# Progress on adjusting pressure to bring the lattice parameter c of ZrTaGe2 (Pmm2) to a target value

We want to find the pressure at which the lattice parameter c of ZrTaGe2 (Pmm2) comes to 5.28 Å, to within 0.01 Å, using MS2 calculations in GPAW 26.7.0. The calculations can be done at 0, 2.5, 5 and 10 GPa and at no other settings.

At 0 GPa, the starting point, the result is 5.35 Å. Our current value was too high. Physics helps here: pressure usually shortens the lattice parameters. That fixes the side of the next setting, 2.5 GPa, and the run there gave 5.31 Å. A straight line through the last two runs reaches the target at about 4.4 GPa. The nearest setting available is 5 GPa, and it gives 5.28 Å. This lies close enough to the target value of 5.28 Å, so no further runs are needed.

For reference, all of these runs are collected in the following table in the order they were carried out.

```
pressure (GPa)  c (Å)
0                5.35
2.5              5.31
5                5.28
```